Which of 14 crystals of three elements has a density of 5.7 g/cm³, within 0.4 g/cm³? The density is calculated for one candidate at a time with PET-OMat-S in UPET.

The mean atomic mass of each candidate is already known and is listed below.

```json
[
  {"candidate": "Li7BiO6 (R3)", "mean atomic mass (u)": 25},
  {"candidate": "Ca3TeC (Pm-3m)", "mean atomic mass (u)": 52},
  {"candidate": "CdHg3Te4 (P-43m)", "mean atomic mass (u)": 153},
  {"candidate": "CdSnO3 (R-3)", "mean atomic mass (u)": 56},
  {"candidate": "Co2NiPd (P2_1/m)", "mean atomic mass (u)": 71},
  {"candidate": "ZrTi3Re8 (P3m1)", "mean atomic mass (u)": 144},
  {"candidate": "LaMgGe (I4_1md)", "mean atomic mass (u)": 79},
  {"candidate": "TaClF3 (cubic perovskite)", "mean atomic mass (u)": 55},
  {"candidate": "HfPbS3 (Pnma)", "mean atomic mass (u)": 96},
  {"candidate": "ZnSbS (Pnma)", "mean atomic mass (u)": 73},
  {"candidate": "FeCo6Pt7 (C2/m)", "mean atomic mass (u)": 127},
  {"candidate": "NbMnSb2 (P-3m1)", "mean atomic mass (u)": 98},
  {"candidate": "Ga5InP6 (Pmm2)", "mean atomic mass (u)": 54},
  {"candidate": "InNi2Sb (Immm)", "mean atomic mass (u)": 88}
]
```

Earlier results for crystals of three elements show that those with a higher mean atomic mass mostly have a higher density. This tendency guides the choice among the candidates. The search begins with ZrTi3Re8. Its density is 14.3 g/cm³. The result lies above the target. Moving to a lower mean atomic mass, we calculate CdSnO3 (mean atomic mass 56 u) and find 6.8 g/cm³. A straight line through the last two results puts the target at a mean atomic mass of about 43 u. Of the crystals left, Ca3TeC comes nearest, with 52 u, and gives 3.4 g/cm³. The value falls short of the target, so we turn to a higher mean atomic mass and calculate TaClF3 (55 u), which yields 6.6 g/cm³. Since the result is too high, the next candidate should have a lower mean atomic mass. We choose Ga5InP6, with 54 u, and obtain 4.1 g/cm³. For the wanted crystal, the guiding rule and the computed results point to a mean atomic mass in the range from 54 u to 55 u. None of the candidates not yet tried lies within that range, and so the search stops after the five runs. The nearest value we obtained was 6.6 g/cm³, for TaClF3.